The task: find one of 13 crystals that contain yttrium whose formation energy is -3.194 eV/atom, within 0.100 eV/atom. We calculate candidates one by one with PBE in GPAW 26.7.0.

The table below shows the volume per atom for each candidate, taken from earlier calculations.

```
candidate                 volume per atom (Å³)
LaYNb2O8 (I-4)                            13.5
YAlO3 (cubic perovskite)                  10.3
YCoCu (Imma)                              16.1
YInPd (half-Heusler)                      24.8
YSi (Cmcm)                                21.7
YAu2Si2 (I4/mmm)                          18.8
YTaSi2O8 (I-4m2)                          11.3
Y2CdP2Br2 (R3m)                           29.9
YVCoCu (Amm2)                             17.3
LaY3O6 (R3)                               15.4
YTe (NiAs type)                           29.5
YN (NiAs type)                            15.0
LaYCu2O4 (C2/m)                           17.0
```

The choice follows a trend from earlier results for crystals that contain yttrium: a larger volume per atom mostly comes with a higher formation energy.

1. Candidate one is YTaSi2O8. The calculation gives -2.898 eV/atom.
2. Above the target. Next comes YAlO3, with a smaller volume per atom of 10.3 Å³. It gives -3.149 eV/atom.

This is within the tolerance of the target, and the search stops after two runs.